The task: find the biaxial strain in the (0001) plane at which Mg2GeO4 (P-3m1) has an in-plane stress of −2.240 GPa, within 0.200 GPa. We calculate with PBE in VASP. We restrict the search to -1, -0.5, +0.5 and +1 %, since these are the only settings at which a run is possible.

The first run, at +0.5 %, gives 1.035 GPa. The last value is too high, and more stretching needs more tensile stress. So we step to −0.5 %, where the calculation returns −1.085 GPa. The last two runs, joined by a straight line, put the target at about −1.04 %. We take −1 % as the nearest setting and find −2.222 GPa. That value lies close enough to the target, −2.240 GPa, and we stop after three runs.